### The strain along [0001] under uniaxial stress needed for a set mean nearest-neighbour distance of Al2Ni (CdI2 type)

Goal: the strain along [0001] under uniaxial stress at which Al2Ni (CdI2 type) has a mean nearest-neighbour distance of 2.4293 Å, within 0.0010 Å. Calculations with PBEsol in VASP. Only -2.4, -1.6, -0.8 and 0 % are available as settings.

Start at 0 %, giving 2.4540 Å. So far the value is too high. It is known that stretching a crystal usually moves its atoms apart, so the next run uses −0.8 % and gives 2.4459 Å. By a linear estimate the target lies at about −2.44 %. Next run at −2.4 %, the nearest setting: 2.4300 Å. This lies within tolerance. No further runs are needed.